## Which biaxial strain in the (10-10) plane brings Al5InSb6 (P31m) to the target strain normal to the plane?

We want the biaxial strain in the (10-10) plane that brings the strain normal to the plane of Al5InSb6 (P31m) to -1.2 %, allowing 0.2 % either way. Calculations with PBE in VASP settle this. We can only run the calculation at -2.4, -1.2, +1.2 and +2.4 %.

The first run, at -1.2 %, gives 0.8 %. So far the result is too high. We know that a crystal that is stretched in a plane usually gets thinner across it, and that points the search toward +1.2 %. The run with +1.2 % gave -0.7 %. Drawing a straight line through the last two results puts the target at about +2.0 %. We run at +2.4 %, the closest setting available, and get -1.3 %. That is inside the tolerance for a target of -1.2 %, so we stop after three runs.